**Target Debye temperature among crystals that contain aluminium**

This page records a search among 17 crystals that contain aluminium for a Debye temperature of 227.06 K, with a tolerance of 20.00 K. Each candidate is calculated in turn with SevenNet-0 in SevenNet.

The following table lists the candidates together with their mean atomic mass, known beforehand.

```
candidate     structure  mean atomic mass (u)
Al6NiCuPt2         P3m1                    67
LaYAl2O6         P4/mmm                    38
Al4CuIr            I422                    61
Al2Ga3Sb2As3      I-4m2                    73
Al4AsP3           Pm-3m                    34
AlIn3O6             R-3                    47
Al2SbP            P-4m2                    52
AlIn2SbAs2         Imm2                    88
AlInO3              R-3                    38
Sc2AlInO6         P-6m2                    33
AlAuS2         P6_3/mmc                    72
YAlInN3              Cm                    45
ScAlCu2O4         P-3m1                    33
Nb6AlIn            Pm-3                    87
AlAgRhRu          F-43m                    85
LaScAl4           F-43m                    49
ScAl2InN4         P-42m                    34
```

Earlier results for crystals that contain aluminium show that those with a higher mean atomic mass mostly have a lower Debye temperature, which guides the choice. The search begins with Al6NiCuPt2, giving 291.57 K. Since the value is too high, a crystal with a higher mean atomic mass comes next. That is Al2Ga3Sb2As3, at 73 u, and it yields 234.14 K. This is the crystal we were looking for, so the search ends here.